For 15 crystals that contain barium, the minimum direct gap is computed one by one with PBE+D3 using CP2K 2026.2, until a value of 6.828 eV within 0.100 eV is found. For each candidate, the formation energy from earlier calculations is given in the table below.

| candidate | structure | formation energy (eV/atom) |
|---|---|---|
| BaSe | rock salt | −2.10 |
| Ba2O3 | I4_1md | −2.13 |
| BaLi4Se2I2 | P4/mmm | −1.45 |
| BaSn2PbO6 | I-42m | −1.72 |
| BaF2 | fluorite | −3.92 |
| Ba2In2O5 | Ima2 | −2.10 |
| BaLiBi | P-62m | −0.84 |
| Ba2SbPO6 | Fm-3m | −2.10 |
| Ba3CaMg2B3O9F3 | R3 | −2.99 |
| Ba2HgB2O6 | R-3m | −2.27 |
| Cs2BaPbI6 | P4/mmm | −1.65 |
| Cs2BaPbCl6 | P4/mmm | −2.08 |
| Ba3Mg2CdB3O9F3 | R3 | −2.80 |
| Ba2Al2HgO6 | R-3m | −2.19 |
| Ba2In2HgO6 | R-3m | −1.43 |

In earlier results for crystals that contain barium, the formation energy and the minimum direct gap mostly change in opposite directions: a higher formation energy is accompanied by a smaller minimum direct gap. The choice of candidates follows this trend.

Starting with Ba3Mg2CdB3O9F3, the result is 3.635 eV.

As the value lies below the target, BaF2 is selected, having a lower formation energy of −3.92 eV/atom. It gives 6.796 eV.

This is the crystal that was sought, and the search ends after two runs.